Progress on finding a wanted volume per atom among crystals of three elements

Among 13 crystals of three elements, we look for a volume per atom of 9.269 Å³ within 0.700 Å³, running PBE calculations in Quantum ESPRESSO for one candidate at a time. Below, we list the mean atomic mass of each candidate, available before the search.

```
candidate        mean atomic mass (u)
Ge2TeSe (Pm)                    87.96
WMoSe6 (P4mm)                   94.20
La2CoNi (R3m)                   98.86
MgCr4O8 (F-43m)                 27.71
MgZn3O4 (Pm-3m)                 35.56
Sn2Se3S (R-3m)                  84.40
RbAlF4 (P4/mbm)                 31.41
Al2PN (Pmc2_1)                  24.74
YCuAs2 (P4/nmm)                 75.57
Li4SiO4 (Cmcm)                  13.32
MgNiF4 (Cmmm)                   26.50
HfMo2N3 (P-6m2)                 68.74
Zn2TeSe (P-6m2)                 84.33
```

The search relies on earlier results for crystals of three elements, in which a higher mean atomic mass mostly comes with a larger volume per atom.

1. First we calculate MgNiF4 and obtain 11.477 Å³.
2. The result is too high, so we move to a crystal with a lower mean atomic mass: Li4SiO4, with 13.32 u. It gives 9.186 Å³.

This is the crystal in question, and the search ends after two runs.